Lattice parameter c of KHf2InO6 (P4/mmm) as a function of pressure

The search determines the pressure at which the lattice parameter c of KHf2InO6 (P4/mmm) reaches 8.0884 Å to within 0.0040 Å, using r2SCAN calculations in VASP 6.6.1. The computed data cover only the settings 0, 2.5, 5 and 7.5 GPa.

The first run, at 5 GPa, gives 8.0316 Å. The value so far is too low. Since pressure usually shortens the lattice parameters, the next run uses 0 GPa, which gives 8.0866 Å. As this lies within the tolerance, no further runs are needed. The search took two runs.